Using PET-OMat-S in UPET, we look through 11 crystals that contain selenium one by one for a maximum zone-centre phonon frequency without LO shift of 138 cm⁻¹, within 10 cm⁻¹.

For every candidate, the mean atomic mass is known in advance and is listed below.

\begin{tabular}{lr}
\hline
candidate & mean atomic mass (u) \\
\hline
Sn3Te2Se (P-3m1) & 115 \\
MgZnSe2 (R-3m) & 62 \\
ZnCd3Se4 (P-43m) & 90 \\
Zn3SnSe4 (P4/mmm) & 79 \\
Fe3Ni3Se4 (Cm) & 66 \\
ZnPb2SeS2 (P-3m1) & 104 \\
MgSn2Pb2Se5 (Imm2) & 107 \\
Cd3Hg2SeS4 (R3m) & 95 \\
MgBe3Se2S2 (R3m) & 34 \\
Gd2SeO2 (P-3m1) & 85 \\
MgZn4Se4S (R3m) & 63 \\
\hline
\end{tabular}

The choice is guided by earlier results for crystals that contain selenium, in which candidates with a higher mean atomic mass mostly have a lower maximum zone-centre phonon frequency without LO shift.

A first calculation, for MgBe3Se2S2, yields a maximum zone-centre phonon frequency without LO shift of 604 cm⁻¹. Too high, then, so we look for a higher mean atomic mass and pick Sn3Te2Se (115 u). The result is 138 cm⁻¹. That makes this the crystal we were after, and the search is complete.